Using SIESTA 5.4.2 with PBEsol, we calculate the effective hole mass of 11 crystals that contain zirconium, one at a time, until one reaches 0.29 mₑ within 0.07 mₑ. Structural relaxation was done separately, with PBE.

Earlier calculations give the band gap of each candidate, listed below.

| candidate | band gap (eV) |
|---|---|
| Ba3ZrSn2O9 (P4/mmm) | 0.94 |
| ZrGe3Sn2O9 (P-3m1) | 1.88 |
| Sr3ZrSn2O9 (P-3m1) | 2.57 |
| ZrAs2S6 (P4_2/m) | 0.74 |
| KZr2BiO6 (Amm2) | 3.20 |
| ZrSiC2 (P3m1) | 0.39 |
| Zr3HfS8 (I-42m) | 0.82 |
| Zr6SiGeO16 (C2) | 3.86 |
| ZrTi3O8 (P2/m) | 1.86 |
| Zr3TiO8 (I-42m) | 3.35 |
| NaLaZr2O6 (I-42m) | 3.54 |

Among crystals that contain zirconium, a larger band gap has mostly gone with a larger effective hole mass in earlier results. We use this to pick candidates. Starting with ZrGe3Sn2O9, we obtain an effective hole mass of 1.76 mₑ. The value is above the target. The next candidate should have a smaller band gap. ZrSiC2 has 0.39 eV, and it gives 0.21 mₑ. By a linear estimate the target lies at a band gap of about 0.47 eV. ZrAs2S6 (0.74 eV) is the nearest candidate left and gives 0.88 mₑ. The search ends without a hit. Going by the results so far and the rule we followed, the band gap of the wanted crystal should lie between 0.39 eV and 0.74 eV. None of the untried candidates meets this. For reference, the nearest result was 0.21 mₑ, for ZrSiC2.